Search over the strain along [010] under uniaxial stress for a specified volume per atom in SnSeS (C2/m)

The aim here is to find the strain along [010] under uniaxial stress at which SnSeS (C2/m) has a volume per atom of 23.99 Å³, within 0.01 Å³, using PBE+D3(BJ) calculations in VASP 6.6.1. Calculations can be carried out only at -2.25, -1.5, -0.75 and 0 %, so any answer is restricted to these settings.

At -1.5 %, the initial run yields 23.93 Å³. At this point the result is too low. It is known that stretching a crystal usually gives it more volume, so the search moves to -0.75 %, obtaining 23.99 Å³. As this falls within the tolerance, the search is complete after two runs.